We have 14 crystals that contain germanium and want one with a minimum direct gap of 5.527 eV, give or take 0.070 eV. The minimum direct gap is obtained from HISS calculations in the unnamed code, for one candidate after another. We take the structures as relaxed with r2SCAN, a separate method from the one behind the tabulated values.

The mean atomic mass is already known for every candidate and is listed below.

```
candidate,structure,mean atomic mass (u)
Ge2N2O,Cmc2_1,37.85
SiGe5,Imm2,65.21
ZnGeAs2,I-42d,71.96
CdGeAs2,I-42d,83.72
BeGeAs2,I-42d,57.87
CdAg2GeSe4,I-42m,89.58
SiGe,R-3m,50.36
Si7Ge5,P3m1,46.65
Mg2Ge,antifluorite,40.41
TaIrGe,half-Heusler,148.60
MgGeP2,I-42d,39.72
Hf2GeN4,P-3m1,69.38
MgCdGe2P4,I-4,50.73
V2Ru3Ge2,R3m,78.62
```

The choice is guided by what earlier results show for crystals that contain germanium, namely that a higher mean atomic mass mostly comes with a smaller minimum direct gap.

The first candidate is BeGeAs2, with a minimum direct gap of 1.982 eV. That is too low, so next we take a crystal with a lower mean atomic mass: Ge2N2O, whose mean atomic mass is 37.85 u. It gives 5.529 eV. So this crystal is the answer, matching 5.527 eV closely enough.